For Y3Sc4N7 (C2/m), we look for the biaxial strain in the (001) plane at which the density comes to 5.32 g/cm³, allowing a deviation of 0.01 g/cm³. Each run uses PET-OMat-S+D3(BJ) in UPET. Calculations are available only at the following settings: -3.6, -2.4, -1.2 and 0 %.

We begin at -3.6 % and obtain 5.42 g/cm³. The value so far is too high. Because stretching a crystal usually lowers its density, the next setting should lie on the side this indicates, so we try -2.4 %. It gives 5.32 g/cm³. Since this result is within the tolerance of the target, no further run is needed.